# Strain along [010] under uniaxial stress required for a target volume per atom in TaCrS4 (Cmmm)

The question addressed is at which strain along [010] under uniaxial stress the volume per atom of TaCrS4 (Cmmm) comes to 18.399 Å³, within 0.020 Å³. It is answered with PBEsol calculations in VASP 6.6.1. No settings other than -1.5, -0.75, 0, +0.75 and +1.5 % can be used for runs.

The search is started at +1.5 %, where 18.610 Å³ is obtained. Because stretching a crystal usually gives it more volume, and the value so far is too high, the search was moved to +0.75 %. A value of 18.511 Å³ was found.

A straight-line estimate through the last two points gives about −0.10 %. The nearest available setting is 0 %, and it yields 18.413 Å³. This lies within the tolerance of the target, and the search is stopped here.

A complete list of the runs, in the order in which they were carried out, is given below.

| strain (%) | volume per atom (Å³) |
|---|---|
| 1.5 | 18.610 |
| 0.75 | 18.511 |
| 0 | 18.413 |